### Matching a target mean nearest-neighbour distance within crystals of space group C2/m

Among 11 crystals of space group C2/m, one with a mean nearest-neighbour distance of 2.6732 Å is sought. The tolerance is 0.0300 Å. Calculations use PET-OMat-S in UPET 0.3.1 and cover one candidate per run. For each candidate, the mean atomic mass is already known. It is given below.

| candidate | mean atomic mass (u) |
|---|---|
| TiSiGe | 50 |
| YSc2N3 | 37 |
| Al5FeCu4 | 44 |
| Fe5SnN6 | 40 |
| ZrVCo4Si4 | 49 |
| NaAgO2 | 41 |
| MoAs2 | 82 |
| Ba2Ca5 | 68 |
| HfPt2SnS8 | 79 |
| TaNbW2 | 160 |
| CaV2O6 | 26 |

For crystals of space group C2/m, earlier results link the mean atomic mass to the mean nearest-neighbour distance. A higher mean atomic mass mostly means a larger mean nearest-neighbour distance. Candidates are chosen accordingly.

1. The search starts with CaV2O6. The calculated mean nearest-neighbour distance is 1.8075 Å.
2. Since the value is too low, MoAs2 follows. Its mean atomic mass of 82 u is higher. The calculation gives 2.5636 Å.
3. The value lies below the target. So the next candidate should have a higher mean atomic mass. TaNbW2 is chosen, at 160 u. Its result is 2.7797 Å.

Outcome: no crystal found. Range expected for the mean atomic mass: 82 u to 160 u. This range follows from the results so far and the search rule. No untried candidate lies within it. Closest result: 2.7797 Å, obtained for TaNbW2. Runs made in total: three runs.